**Finding the biaxial strain in the (0001) plane that gives Sb2Te3 (R-3m) the band gap we want**

The question was at which biaxial strain in the (0001) plane the band gap of Sb2Te3 (R-3m) reaches 0.40 eV, within 0.01 eV. I answered it with r2SCAN+rVV10 calculations in VASP. For the setting itself, the options are limited to -1.5, -1, -0.5 and 0 %.

First I tried 0 % and got 0.30 eV. After the first result came back too low at an end of the range, the search could only go one way. -0.5 % was next in line and returned 0.33 eV. The last two runs, joined by a straight line, point to roughly -1.67 %. I used -1.5 %, the closest available, and it gave 0.40 eV. That was close enough, so the search ended after three runs.